Using PBEsol in VASP, we will search for the biaxial strain in the (001) plane at which the minimum direct gap of LaYTa2O8 (C2) comes to 4.11 eV, allowing a deviation of 0.01 eV. The structures used here were relaxed beforehand with a different method, PBE. For this question, the allowed settings are -0.75, 0, +0.75 and +1.5 %. A run at any other setting is not possible.

At +1.5 %, the first run comes out at 4.24 eV.

Because we started at an extreme setting and the result was too high, there is only one direction left to go. Next comes 0 %, which gives 4.16 eV.

A straight line through the last two runs reaches the target at about −0.94 %. The nearest available setting is −0.75 %, which gives 4.11 eV.

Here the result matches the target of 4.11 eV within the tolerance, and the search ends.

Here is a summary of all the runs, arranged in the order in which they were performed.

```
strain (%)  minimum direct gap (eV)
1.5                            4.24
0                              4.16
−0.75                          4.11
```